Finding the pressure that gives LaScAl2O6 (P4/mmm) its target band gap

We want the pressure at which the band gap of LaScAl2O6 (P4/mmm) comes to 3.52 eV, give or take 0.01 eV. Calculations with HSE06 in VASP should tell us. Structural relaxation was done separately and earlier, with r2SCAN. For this study, runs are limited to 0, 3, 6 and 9 GPa, with nothing in between.

Starting point: 0 GPa, which gives 3.44 eV. The starting run used an end-of-range setting, and the result undershot. Only one side is left to try, so 6 GPa comes next, with a result of 3.50 eV. A linear estimate from the last two points puts the target near 8.0 GPa, so we run the closest setting, 9 GPa, and get 3.52 eV. Good enough: it is inside the tolerance band around 3.52 eV, so no further runs are needed.